The question here is which of 11 crystals that contain zirconium has a formation energy of -0.9835 eV/atom, within 0.0500 eV/atom. We calculate the formation energy for one candidate at a time with PBEsol in VASP 6.6.1.

Here is the mean nearest-neighbour distance of each candidate, taken from earlier calculations.

| candidate | structure | mean nearest-neighbour distance (Å) |
|---|---|---|
| Zr4ZnGeC2 | P-6m2 | 2.443 |
| ZrAl2Ru | F-43m | 2.731 |
| Ba2ZrSnS6 | P4/mmm | 2.696 |
| ZrHf2TiSi4 | Pm | 2.548 |
| La4Zr2SiO12 | R-3 | 2.032 |
| ZrNb3N4 | R-3m | 2.200 |
| ZrAgGe | I4/mmm | 2.724 |
| ZrTiAs2 | P3m1 | 2.589 |
| Zr3Ti3C2N4 | Pmm2 | 2.172 |
| ZrTiMo2Si4 | Pmm2 | 2.574 |
| Zr7V | P-6m2 | 3.015 |

Among crystals that contain zirconium, a larger mean nearest-neighbour distance has mostly gone together with a higher formation energy in earlier results, which helps guide the choice here.

Our first calculation is for Zr3Ti3C2N4. The result is -1.5835 eV/atom. The result is below the target, so we move to a larger mean nearest-neighbour distance and try Zr4ZnGeC2, at 2.443 Å. It gives -0.7312 eV/atom. That is too high, so we pick a crystal with a smaller mean nearest-neighbour distance next: ZrNb3N4, whose mean nearest-neighbour distance is 2.200 Å. It gives -1.4024 eV/atom. The search ends here. From the numbers so far and the rule guiding the search, the crystal we want needs a mean nearest-neighbour distance somewhere between 2.200 Å and 2.443 Å. None of the candidates still untested falls in that range, so we are stopping. The best we saw was Zr4ZnGeC2, with -0.7312 eV/atom.